Among 12 crystals that contain carbon, one with a maximum zone-centre phonon frequency without LO shift within 30 cm⁻¹ of 1164 cm⁻¹ is sought. Calculations with PBEsol in VASP 6.6.1 are run for one candidate at a time.

From earlier calculations, the candidates have the following values of the mean nearest-neighbour distance.

| candidate | mean nearest-neighbour distance (Å) |
|---|---|
| Ca3SeC (Pm-3m) | 2.6481 |
| CrWCN (P3m1) | 2.0810 |
| TiC2 (P6/mmm) | 1.8337 |
| Ti4CN2 (I4/mmm) | 2.0662 |
| LiCNO (R3m) | 1.4379 |
| CeC (rock salt) | 2.5619 |
| Ti3TlC (Pm-3m) | 2.2790 |
| NbV3C4 (Pm-3m) | 2.1110 |
| Zr4CN3 (Pm-3m) | 2.2915 |
| GeSiC2 (P6_3mc) | 1.9047 |
| Hf2CN (R-3m) | 2.2712 |
| NbMo2CN2 (P-6m2) | 2.1793 |

For crystals that contain carbon, earlier results suggest that the maximum zone-centre phonon frequency without LO shift is mostly lower where the mean nearest-neighbour distance is larger. Candidates are chosen with this in mind.

The first candidate is Zr4CN3, and its maximum zone-centre phonon frequency without LO shift comes out as 548 cm⁻¹. With the result too low, GeSiC2 follows, having a smaller mean nearest-neighbour distance of 1.9047 Å. It gives 882 cm⁻¹. Following a straight line through the previous two results, a mean nearest-neighbour distance of about 1.5781 Å should hit the target. The candidate nearest to that is LiCNO (1.4379 Å), giving 2288 cm⁻¹. A linear estimate from the last two results gives a mean nearest-neighbour distance of about 1.8111 Å. With 1.8337 Å, TiC2 is the closest of the remaining crystals, and it yields 1149 cm⁻¹. TiC2 meets the target with 1149 cm⁻¹, close enough to 1164 cm⁻¹, after four runs.